Calculations with PBE in SIESTA are used to determine the biaxial strain in the (0001) plane at which Sb (R-3m) has a density of 6.16 g/cm³, within 0.01 g/cm³. Runs can be carried out at 0, +1.2, +2.4 and +3.6 %, and at no other settings.

A first calculation is made at +3.6 % and gives 6.02 g/cm³. Given that stretching a crystal usually lowers its density, and that the present value is too low, the setting +1.2 % follows. Its result is 6.16 g/cm³. That value is acceptable, and the search is complete.